## Search over biaxial strain in the (001) plane for a target volume per atom of Y3Sc4N7 (Cm)

At which biaxial strain in the (001) plane does the volume per atom of Y3Sc4N7 (Cm) reach 12.801 Å³, within 0.030 Å³? SevenNet-l3i5 calculations in SevenNet 0.13.0 are used to find out. The accessible settings are limited to -3, -2, -1 and 0 %.

We start at 0 % and obtain 13.003 Å³.

Because stretching a crystal usually gives it more volume, a value that is too high points to -1 % as the next setting. That run gives 12.816 Å³.

This is within the tolerance, so the search ends after two runs.